InP (zinc blende): determination of the pressure required for a specified minimum direct gap

We require the pressure that brings the minimum direct gap of InP (zinc blende) to 1.094 eV (tolerance 0.020 eV). Runs were made with FLEUR MaX-R8.1 at the PBE level. Structural relaxation was carried out separately, with PBEsol, prior to these calculations. Runs are limited to 0, 2, 4 and 6 GPa, and no intermediate settings are available.

At 4 GPa the result is 0.963 eV. Too low, and the direction is not yet known, so a second point was taken at 6 GPa, giving 1.083 eV. The value falls within tolerance, which concludes the search after two runs.